# Finding the biaxial strain in the (010) plane that gives Ti2VSi3 (Amm2) a target in-plane stress

To find the biaxial strain in the (010) plane that brings the in-plane stress of Ti2VSi3 (Amm2) to -2.4 GPa (within 0.2 GPa), I ran a series of PBEsol calculations with ABINIT. The choice is limited to -1, -0.5, +0.5 and +1 %, so any answer has to be one of those.

At +0.5 % the result is 1.1 GPa. At this point the result is too high. The physics helps here: more stretching needs more tensile stress. So -0.5 % is the sensible next step, and it returns -1.1 GPa. The linear estimate through the last two runs is about -1.09 %. Running the nearest setting, -1 %, gives -2.3 GPa. That meets the target within the tolerance, and the search ends here.